Which of 15 films with (11-20) faces that contain sulfur has an ionisation energy of 6.34 eV, to within 0.08 eV? To answer this, the ionisation energy is calculated candidate by candidate with r2SCAN, using the unnamed plane-wave code.

For each candidate, the band gap is already known from previous calculations, as the table shows.

```
candidate,crystal structure,film,band gap (eV)
CdHgTeS(11-20),R3m,8.9 Å,1.3
Al2CS(11-20),R3m,13.8 Å,1.2
Mg2Zn2SeS3(11-20),P3m1,9.9 Å,3.0
Cd3Hg2Se2S3(11-20),R3m,8.6 Å,1.4
MgZn4SeS4(11-20),R3m,5.8 Å,3.0
MgS2(11-20),R-3m,10.0 Å,1.4
NaCrS2(11-20),R-3m,8.8 Å,0.5
Zn6Cd2SeS7(11-20),–,"8 Å, Se at the surface",2.7
In2CS(11-20),R3m,9.6 Å,0.5
Zn4SeS3(11-20),P3m1,5.7 Å,3.1
KBiS2(11-20),R-3m,6.1 Å,1.0
ScTlS2(11-20),P6_3/mmc,3.7 Å,3.0
CaCu2S2(11-20),P-3m1,11.5 Å,1.6
ZnS(11-20),wurtzite,5.8 Å,3.3
Zn2Cd2SeS3(11-20),R3m,8.0 Å,2.2
```

Among films with (11-20) faces that contain sulfur, a larger band gap has in earlier results mostly gone together with a higher ionisation energy. The search uses this to decide which candidate to try.

We begin with ZnS(11-20), and the calculation gives 6.46 eV. Because the last result is too high, we move to Zn4SeS3(11-20), whose band gap of 3.1 eV is smaller. The calculation yields 6.37 eV. This crystal thus meets the target within the tolerance, which concludes the search after two runs.